Setting the density of states near the Fermi level of NbMoS4 (single layer) by varying the biaxial strain in its plane

The density of states near the Fermi level of NbMoS4 (single layer) depends on the biaxial strain in its plane. Runs with PBE in FLEUR MaX-R8.1 are used to find where it comes to 0.439 states/eV per atom, within 0.004 states/eV per atom. Runs can only be done at -2, -1, 0, +1 and +2 %. Nothing in between is available.

Starting at 0 %, the calculation returns 0.474 states/eV per atom. The first value lies above the target. Which way to move is not yet known, so a second run follows at +1 %, with 0.456 states/eV per atom. A straight line through the last two runs reaches the target at about +1.9 %. The nearest available setting is +2 %, which gives 0.441 states/eV per atom. This meets the target: at +2 %, the value is 0.441 states/eV per atom.

Below, the runs discussed above are listed in the sequence in which they were performed.

```
strain (%),DOS within 0.2 eV of the Fermi level (states/eV per atom)
0,0.474
1,0.456
2,0.441
```